We set out to find which biaxial strain in the (0001) plane gives SiGe2Sn (R3m) a density of 4.850 g/cm³, within 0.010 g/cm³, by calculating with GFN1-xTB in tblite. The calculations can only be run at a fixed set of settings, however: -3, -2, -1 and 0 %.

We begin at 0 %, which yields 4.750 g/cm³. So far the value is too low. Since stretching a crystal usually lowers its density, the next setting to try is -1 %, which gives 4.812 g/cm³. On a straight line through the last two points, the target falls at about -1.6 %. The closest setting we can use is -2 %, and it yields 4.872 g/cm³. The search ends without a match. The target of 4.850 g/cm³ lies between the results for -2 % and -1 %, which are neighbouring settings, but neither comes within the tolerance. The closer of the two is -2 %, at 4.872 g/cm³, and a straight line between the two results would reach the target at about -1.6 %.

The full sequence of calculations, as described above, is set out in the table below.

| strain (%) | density (g/cm³) |
|---|---|
| 0 | 4.750 |
| -1 | 4.812 |
| -2 | 4.872 |